At which pressure does the mean nearest-neighbour distance of CdS (wurtzite) reach 2.4709 Å, within 0.0030 Å? We answer this with PET-OMAD-S calculations in UPET 0.3.1. The available settings are 0, 1.5, 3, 4.5 and 6 GPa. No other settings can be run.

The search begins at 0 GPa, which gives 2.5224 Å. The current result is too high. It is known that pressure usually brings the atoms closer together. This points to 3 GPa, which gives 2.4850 Å. A straight line through the last two runs reaches the target at about 4.1 GPa. The nearest available setting is 4.5 GPa. It gives 2.4691 Å. The target is met within the tolerance, and the search is complete.

The full list of runs is given below, in run order.

```
pressure (GPa),mean nearest-neighbour distance (Å)
0,2.5224
3,2.4850
4.5,2.4691
```